## Density of W (bcc) as a function of pressure

The question is which pressure gives W (bcc) a density of 20.19 g/cm³, allowing 0.02 g/cm³. It is settled by EAM calculations in LAMMPS. Of all possible settings, only 0, 2.5, 5 and 7.5 GPa are covered by calculations.

The first run, at 5 GPa, gives 20.03 g/cm³.

At this point the value is too low. From physics, pressure raises the density, so 7.5 GPa comes next, with a result of 20.18 g/cm³. That result meets the target of 20.19 g/cm³ within the tolerance, so no further runs are needed.